Screening of crystals that contain copper for a chosen formation energy

Goal: a formation energy of −0.47 eV/atom (tolerance 0.09 eV/atom) among 14 crystals that contain copper. Method: vdW-DF-C09 in SIESTA, one candidate per run. The table below gives the mean nearest-neighbour distance of each candidate, taken from earlier calculations.

| candidate | structure | mean nearest-neighbour distance (Å) |
|---|---|---|
| Ni2Cu5 | C2/m | 2.48 |
| Al2Cu | I4/mcm | 2.53 |
| Cu2BrCl | P3m1 | 2.35 |
| NiCu2PdSn4 | P-3m1 | 2.60 |
| CoCuAuSn | P3m1 | 2.49 |
| Ni2Cu3 | Immm | 2.47 |
| ScGaCu2O4 | P2/m | 1.90 |
| ScAlCu2O4 | P2/m | 1.88 |
| Ga2Cu2SeS3 | C2 | 2.30 |
| Sr2CuS2O | Immm | 2.36 |
| InCuPb2 | P4/mmm | 3.23 |
| Zn3CuO4 | Pm-3m | 2.12 |
| Al3Cu2Rh | P4/mmm | 2.58 |
| MnAlCu2 | Heusler | 2.53 |

Earlier results for crystals that contain copper link the two properties: a larger mean nearest-neighbour distance mostly means a higher formation energy. I pick the candidate accordingly. My first calculation was for Ga2Cu2SeS3. It gave −0.65 eV/atom. Since the value falls short of the target, I took Cu2BrCl, whose mean nearest-neighbour distance is larger at 2.35 Å. The result was −0.40 eV/atom. This crystal is the one I was looking for.